## Selecting from crystals that contain nitrogen by their band gaps

Among 11 crystals that contain nitrogen, we look for one whose band gap comes to 1.41 eV, allowing 0.09 eV. The band gap is obtained with LDA in GPAW 26.7.0 with local orbitals, candidate by candidate. For the structures themselves, a prior relaxation with rev-vdW-DF2 was used. The table below lists the mean atomic mass of each candidate, which is already known.

| candidate | mean atomic mass (u) |
|---|---|
| ScBN2 (P-6m2) | 20.95 |
| B2SbN (P-6m2) | 39.35 |
| Ga2NCl (P-6m2) | 47.23 |
| BN (P-6m2) | 12.41 |
| AlN (P6_3/mmc) | 20.49 |
| Al3In3Sb2N4 (P3m1) | 60.41 |
| Al3Sb2As3N4 (P3m1) | 50.44 |
| B2SbN3 (P6_3/mmc) | 30.90 |
| AlB2N3 (P6_3/mmc) | 15.10 |
| InB2N3 (P6_3/mcm) | 29.74 |
| B2PN (P-6m2) | 16.65 |

Previous results for crystals that contain nitrogen indicate that a higher mean atomic mass mostly comes with a smaller band gap. Candidates are chosen with this in mind.

The search starts with Al3Sb2As3N4. Its band gap is 0.00 eV.

With the last value too low, InB2N3 is taken next, as its mean atomic mass (29.74 u) is lower. The calculation yields 2.19 eV.

A straight line through the last two results puts the target at a mean atomic mass of about 37.11 u. Of the crystals left, B2SbN comes nearest, at 39.35 u, and gives 0.00 eV.

Fitting a straight line to the last two results gives about 33.16 u as the mean atomic mass for the target. With 30.90 u, B2SbN3 is the nearest candidate left, and it comes out at 0.00 eV.

No further candidate remains whose mean atomic mass lies between 29.74 u and 30.90 u, the range in which the results so far and the rule of the search locate a crystal with 1.41 eV. The best approach to it was made by InB2N3, at 2.19 eV, and the search is concluded.